This search looks for the strain along [0001] under uniaxial stress at which the uniaxial stress of Ga3AlN4 (P3m1) comes to 4.895 GPa, within 0.500 GPa. Each run uses PET-OMAD-S in UPET 0.3.1. Only the values -1.6, -0.8, +0.8 and +1.6 % can be sampled in the calculations.

We start at -0.8 %. The result is -2.739 GPa. The value is too low at this point. We moved to +1.6 %, since more stretching needs more tensile stress. The new value is 5.126 GPa. The value is within the tolerance. No further runs are needed. The search took two runs. Between the runs, an interpolation puts the exact value of 4.895 GPa at about +1.530 %.